# Determination of the pressure that gives ScGaN2 (R-3m) a prescribed basal-plane lattice thermal conductivity at 300 K

The basal-plane lattice thermal conductivity at 300 K of ScGaN2 (R-3m) depends on the pressure. The setting at which it reaches 21.2 W/(m K), within 0.6 W/(m K), is located here by calculations with PET-OMat-S in UPET 0.3.1. It should be understood that results can be obtained solely at 0, 4, 8 and 16 GPa.

The first run, at 8 GPa, gives 13.8 W/(m K).

Being too low, this value calls for a second run, since the direction of change cannot be inferred from one result. At 4 GPa the value is 10.9 W/(m K).

According to a straight line through the last two points, the target lies at about 18.2 GPa. Of the available settings, 16 GPa is nearest. It yields 20.9 W/(m K).

The result is thus close enough to the target, and the search is complete after three runs.